### Which pressure gives the band gap we want for WMoS4 (P-6m2)

Goal: find the pressure that brings the band gap of WMoS4 (P-6m2) to 0.833 eV, give or take 0.005 eV. Method: rSCAN, code: VASP 6.6.1. The crystal structures were relaxed beforehand with PBE+D3(BJ), not with the method used for these values. Only 0, 0.5, 1 and 1.5 GPa are available as settings for a run.

A first calculation at 0 GPa yields 0.905 eV.

Because the first run already used an extreme setting and its value was too high, the search can only move in one direction. We tried 1 GPa next, which gives 0.833 eV. That meets the target of 0.833 eV within the tolerance, so no further runs are needed.